One at a time, 8 crystals that contain tungsten are calculated with r2SCAN+D3(BJ) in VASP 6.6.1 until one has a formation energy of -0.51 eV/atom, within 0.02 eV/atom.

Below are the candidates and their already known mean atomic mass.

| candidate | structure | mean atomic mass (u) |
|---|---|---|
| ReWMoS6 | Cm | 73.15 |
| WMoSe2S2 | Pm | 83.64 |
| TaWMo2S8 | Imm2 | 67.76 |
| NbW3Se6S2 | P3m1 | 98.53 |
| NbVReWS8 | Pmm2 | 64.20 |
| ReWTe2Se2 | P3m1 | 130.53 |
| WMoTeS3 | Cm | 83.93 |
| WTeSe | P6_3mc | 130.14 |

For crystals that contain tungsten, earlier results link a higher mean atomic mass with a higher formation energy in most cases. That trend steers the choice of candidate.

First candidate: ReWMoS6. It gives -0.81 eV/atom.

Too low. The next candidate should have a higher mean atomic mass, so NbW3Se6S2 (98.53 u) is tried. It gives -0.77 eV/atom.

Since the value is too low, WTeSe is chosen for its higher mean atomic mass of 130.14 u. Its result is -0.32 eV/atom.

The search stops here without a result. The target was -0.51 eV/atom. Going by the rule and the values gathered, the mean atomic mass should lie between 98.53 u and 130.14 u, yet no candidate still to be tried falls within those bounds. WTeSe came closest, at -0.32 eV/atom.